The question in this part is which of 14 crystals that contain thallium has an effective electron mass of 0.727 mₑ, within 0.020 mₑ, where the effective electron mass is calculated for one candidate at a time with PBEsol in GPAW.

Earlier calculations provide the minimum direct gap of all the candidates, and these values are collected in the following table.

\begin{tabular}{lrr}
\hline
candidate & structure & minimum direct gap (eV) \\
\hline
CsHfTlF6 & P3m1 & 5.854 \\
Y2TlCuS4 & Cmcm & 1.099 \\
TlPbI2Br & P4/mmm & 1.038 \\
KTlBr2 & P-3m1 & 3.030 \\
TlPbI3 & cubic perovskite & 1.011 \\
Mg2AlTlCl8 & Cmmm & 3.717 \\
TlPbBr3 & I4/mcm & 1.716 \\
TlPbI2Br & P2\_1/m & 1.638 \\
LiTl2BiCl6 & P4/mmm & 1.448 \\
Tl4Au6S5 & P31m & 0.903 \\
Tl2SiF6 & Fm-3m & 4.692 \\
KAl2TlF8 & Cmmm & 5.783 \\
InTlB2O6 & R-3 & 2.296 \\
MgZnTl2H6 & Fm-3m & 0.731 \\
\hline
\end{tabular}

Since earlier results for crystals that contain thallium show that a larger minimum direct gap generally comes with a larger effective electron mass, this was used as a guide in the search.

The first calculation was done for InTlB2O6, and the result is 0.436 mₑ. As this is too low, a crystal with a larger minimum direct gap was needed, so Tl2SiF6 (minimum direct gap of 4.692 eV) came next and gave 0.523 mₑ. Since the result is too low, I chose a crystal with a larger minimum direct gap next, namely CsHfTlF6 (5.854 eV), and it gives 0.963 mₑ. A straight line through the last two results puts the target at a minimum direct gap of about 5.231 eV. Of the remaining candidates, KAl2TlF8 comes closest with 5.783 eV, and it gives 0.736 mₑ. This value is sufficiently close to the target, so this crystal is the one the search was aiming for.